Target for this search: a minimum direct gap of 1.934 eV, within 0.100 eV, among 12 crystals of space group P-3m1. Candidates are calculated in turn with HSE06@PBE in GPAW. These results rest on structures relaxed earlier with PBE.

The mean atomic mass is already known for each candidate and is listed below.

```
candidate	mean atomic mass (u)
Y2SO2	48.4
GeSn2Te3	115.5
BaSrMg4Sb4	80.9
MgNb2Pb3O9	65.0
SrAl2SnO6	35.6
SrMg2Bi2	110.8
Cs3Ta2NbO9	66.5
BaSrMg4P4	44.6
SiCO4	17.3
BaSrMg4As4	62.2
MgCd2O3	49.5
MgCd2Br6	80.9
```

Guiding the choice is a rule from earlier results for crystals of space group P-3m1: as mean atomic mass rises, minimum direct gap mostly falls.

1. The search begins with SiCO4, which gives 3.724 eV.
2. Since the result is above the target, BaSrMg4As4 is chosen next for its higher mean atomic mass of 62.2 u. Its result is 2.091 eV.
3. Joining the last two results by a straight line gives a mean atomic mass of about 66.5 u. Cs3Ta2NbO9, with 66.5 u, is nearest among those left and yields 3.346 eV.
4. This moved away from the target. Clearly mean atomic mass is not the only factor, as Cs3Ta2NbO9 shows, and the search continues. Since the result is too high, GeSn2Te3 is chosen next for its higher mean atomic mass of 115.5 u, and it gives 0.358 eV.
5. The value lies below the target. A candidate with a lower mean atomic mass is needed. BaSrMg4Sb4, at 80.9 u, gives 2.025 eV.

This crystal is the one that was looked for, and the search ends here.